**Finding a wanted volume per atom among crystals of space group P4/mmm**

Which of 14 crystals of space group P4/mmm has a volume per atom of 10.45 Å³, within 0.70 Å³? I calculate the volume per atom with PET-MAD-S 1.6 in UPET 0.3.1, one candidate at a time. As a guide, here is the known mean atomic mass of each candidate.

\begin{tabular}{lr}
\hline
candidate & mean atomic mass (u) \\
\hline
Zr2CN & 52.12 \\
NiCu & 61.12 \\
CsWN2F & 72.75 \\
TaAl & 103.97 \\
ZnSnTe2 & 109.82 \\
Zn2SnPCl3 & 55.26 \\
TaAu3 & 192.96 \\
GaInTe2 & 109.94 \\
CsKF2 & 52.50 \\
Hg2Pt & 198.75 \\
Sr2ScTaO6 & 49.71 \\
AlSb & 74.37 \\
Ba2Sn3PbO9 & 65.47 \\
ScAlN2 & 24.99 \\
\hline
\end{tabular}

Earlier results for crystals of space group P4/mmm show that those with a higher mean atomic mass mostly have a larger volume per atom. I use this to guide my choice.

1. First I calculate Hg2Pt, which gives 22.31 Å³.
2. The result lies above the target. Next I take ZnSnTe2, with a lower mean atomic mass of 109.82 u, and obtain 27.90 Å³.
3. Contrary to the rule of thumb, ZnSnTe2 takes the value further from the target. Evidently the mean atomic mass does not decide everything, and I continue. To bring the value down, I go to a crystal with a lower mean atomic mass: ScAlN2 (24.99 u). It gives 9.96 Å³.

With this crystal I have found the one with 10.45 Å³, after three runs in all.